At which pressure does the isotopically pure lattice thermal conductivity at 300 K of CaZn2P2 (P-3m1) reach 11.0 W/(m K), within 0.4 W/(m K)? Calculations with PET-MAD-S 1.6+D3(BJ) in UPET can answer this. Runs were possible at a fixed set of settings only. These were 0, 5, 10 and 20 GPa.

The first run is at 0 GPa. It gives 7.7 W/(m K).

The search began at an extreme setting. The result came out too low. Only settings on one side can raise it, so 5 GPa is next. The new value is 10.9 W/(m K). The value is within the tolerance. No further runs are needed.